This search covers 11 crystals that contain barium. The aim is a formation energy of -1.336 eV/atom, within 0.080 eV/atom, calculated with MACE-MPA-0 in MACE, one crystal after another. The table lists the volume per atom of every candidate, taken from earlier calculations.

```
candidate,structure,volume per atom (Å³)
Ba3SrCl4O2,Cm,29.60
BaCoPdAs2,I-4m2,21.75
Ba2ZrNbO6,P4/mmm,14.87
Ba2LaAg3O7,Pmmm,16.40
BaCoPtAs2,I-4m2,21.50
Ba3Zr2Te7,I4/mmm,37.46
BaCuAgO2,C2/c,18.27
Ba2HfRuO6,P4/mmm,14.21
Ba2BiSbO6,R-3,16.32
Ba2MnSiS6,P-3m1,22.60
BaNaZrBiO6,P4/nmm,15.15
```

The choice follows a trend from earlier results: in crystals that contain barium, the volume per atom and formation energy mostly rise together, so a larger volume per atom points to a higher formation energy. We begin the search at BaNaZrBiO6, which yields -2.308 eV/atom. Too low. We pick Ba2MnSiS6 with a larger volume per atom of 22.60 Å³ and obtain -1.170 eV/atom. A straight line through the last two results puts the target at a volume per atom of about 21.51 Å³. Of the candidates left, BaCoPtAs2 comes nearest (21.50 Å³) and gives -0.623 eV/atom. BaCoPtAs2 breaks the expected trend and moves the value away from the target. We note that the volume per atom is not everything and continue. Since the value is too high, we try Ba2LaAg3O7, which has a smaller volume per atom (16.40 Å³). Result: -1.652 eV/atom. From the last two results, a straight line places the target at a volume per atom of about 17.97 Å³. BaCuAgO2, with 18.27 Å³, lies closest and yields -1.337 eV/atom. That settles it. This crystal is the one sought, found after five runs.